# Finding the right pressure for a chosen lattice parameter c in GaBSbAs (R3m)

The question here is which pressure brings the lattice parameter c of GaBSbAs (R3m) to 23.693 Å, within 0.050 Å. We answer it with LDA calculations in VASP. Only 0, 2.5, 5 and 7.5 GPa are available as settings for the runs.

To begin with, a run at 2.5 GPa gives 24.330 Å.

Physics gives a clear hint here, since pressure usually shortens the lattice parameters. As the value so far is too high, the next step is 7.5 GPa, which yields 23.719 Å.

This is close enough to the target of 23.693 Å, and the search stops.